Tuning the in-plane stress of HfCo6Si2Ge4 (P-6m2) by biaxial strain in the (11-20) plane

This study addressed the biaxial strain in the (11-20) plane required for an in-plane stress of -9.78 GPa in HfCo6Si2Ge4 (P-6m2), within 0.90 GPa. The in-plane stress was calculated with r2SCAN using VASP. Only the settings -2, -1, +1 and +2 % were available for the calculations.

At +1 %, the initial run resulted in 4.40 GPa. It is known that more stretching needs more tensile stress. As the current value was too high, -2 % was tried next and yielded -10.13 GPa. With this value within the tolerance, the search ended. Exactly -9.78 GPa would be reached at about -1.93 %, as estimated by interpolation between the runs.